Searching crystals that contain aluminium for a given band gap

Target: a band gap of 1.584 eV, within 0.040 eV. Candidates: 11 crystals that contain aluminium. Method: G0W0@PBE in VASP, one calculation at a time. Before these calculations, the structures were relaxed with PBEsol. The table gives the mean atomic mass, known for all candidates.

\begin{tabular}{lrr}
\hline
candidate & structure & mean atomic mass (u) \\
\hline
LaAlSe3 & I-4m2 & 80.6 \\
Sc4AlGaN6 & Cm & 30.0 \\
Al4SbAs3 & P3m1 & 56.8 \\
Al4Sb2AsP & P-42m & 57.2 \\
LaAlS3 & I-4m2 & 52.4 \\
AlGaPN & Pmc2\_1 & 35.4 \\
GaAlP2 & Pmc2\_1 & 39.7 \\
Sc3AlIn2N6 & P3m1 & 39.6 \\
AlGaIn2SbAs3 & Pmm2 & 84.1 \\
YAlInN3 & P3m1 & 45.5 \\
Y2AlGaN4 & P2/m & 41.3 \\
\hline
\end{tabular}

Earlier data on crystals that contain aluminium help here. Those with a higher mean atomic mass tend to have a smaller band gap. So the mean atomic mass points to the next candidate. For Sc4AlGaN6, the first candidate, the calculation gives 2.067 eV. Since the result is too high, the next candidate has a higher mean atomic mass. This is LaAlS3, with 52.4 u. Its result: 1.574 eV. This is the crystal that was sought.